Search among films with (110) faces that contain phosphorus for a given minimum direct gap

Which of 12 films with (110) faces that contain phosphorus has a minimum direct gap of 1.22 eV within 0.07 eV is determined by PBE calculations in GPAW, one candidate at a time. Each candidate's mean nearest-neighbour distance, as obtained in earlier calculations, is given in the table.

```
candidate           crystal structure                    film  mean nearest-neighbour distance (Å)
InP(110)                  zinc blende                   6.3 Å                                2.555
Al3PN2(110)                    Cmc2_1                  15.1 Å                                1.975
Sr3Ca6BiAs2P3(110)                  –  9 Å, As at the surface                                2.893
YPbPSe(110)                    P4/mmm                  11.8 Å                                2.843
Sr3Ca6BiSb2P3(110)                  –  9 Å, Sb at the surface                                2.920
SrCa2BiP(110)                       –  9 Å, Bi at the surface                                2.928
BP(110)                   zinc blende                   6.4 Å                                1.918
Ga2AsP(110)                         –   8 Å, P at the surface                                2.412
GaAlP2(110)                     I-42d                   9.6 Å                                2.368
B2SbP(110)                          –   8 Å, P at the surface                                2.048
LiPS3(110)                       C2/m                   5.6 Å                                2.125
YPbPS(110)                     P4/mmm                   5.8 Å                                2.745
```

For films with (110) faces that contain phosphorus, earlier results show that a larger mean nearest-neighbour distance mostly goes with a smaller minimum direct gap, and the choice of candidates follows this. The first candidate is YPbPSe(110), with a minimum direct gap of 0.19 eV. The result is too low. Next is GaAlP2(110), whose mean nearest-neighbour distance is smaller (2.368 Å), giving 1.52 eV. The last two results, joined by a straight line, point to a mean nearest-neighbour distance of about 2.475 Å. The nearest candidate left is Ga2AsP(110) (2.412 Å), which gives 1.25 eV. This crystal satisfies the target within tolerance and is the one sought.